Finding the shear strain between [001] and [010] that gives Al4Ga4P7N (Cm) a target mean nearest-neighbour distance

At which shear strain between [001] and [010] does the mean nearest-neighbour distance of Al4Ga4P7N (Cm) come to 2.2321 Å, within 0.0006 Å? Calculations with LDA in CP2K answer the question. Runs exist only at the following settings: 0, +1.2, +2.4 and +3.6 %.

Starting at 0 %, the calculation gives 2.2354 Å.

A value that is too high at the outermost setting leaves only one direction open. The search therefore tries +1.2 % next and obtains 2.2318 Å.

The result is close enough to the target, and no further run is needed.

Interpolating between runs puts exactly 2.2321 Å at about +1.10 %.